### Computational screening of crystals of four elements by effective electron mass

Which of 15 crystals of four elements has an effective electron mass of 0.372 mₑ, within 0.020 mₑ? We calculate effective electron mass for one candidate at a time, at the PBE+D3 level with GPAW. Geometry relaxation had been carried out with PBE before these calculations. For each candidate, the band gap from earlier calculations is shown below.

```
candidate	band gap (eV)
SiGe3N4O2 (P1)	3.06
Ca2Zn2SeS3 (P3m1)	1.57
Zn2Cd4Te3Se3 (Cm)	0.47
AlGaIn6P8 (P1)	0.76
Rb2SnBr5Cl (I4mm)	1.37
MgZnCdTe3 (P3m1)	0.90
KNaTe2H2 (Pm)	2.17
Rb2SnBr3Cl3 (Fmm2)	1.65
CsLuS2O8 (C2/m)	5.62
Al2Ga3InN6 (P3m1)	1.07
AlGa2InO6 (R3)	2.38
Al3Ga2InSb6 (C2)	0.38
Cs2CdAu4S4 (Ibam)	2.09
MgZnGe2O6 (C2/c)	2.34
RbKIBr (P4/mmm)	3.88
```

Guided by earlier results for crystals of four elements, in which a larger band gap mostly accompanies a larger effective electron mass, the search picks candidates accordingly.

We begin with CsLuS2O8, obtaining 0.556 mₑ. Next is RbKIBr, whose band gap of 3.88 eV is smaller. Its result is 0.364 mₑ. Matching the target of 0.372 mₑ, this crystal is the one sought, found after two runs.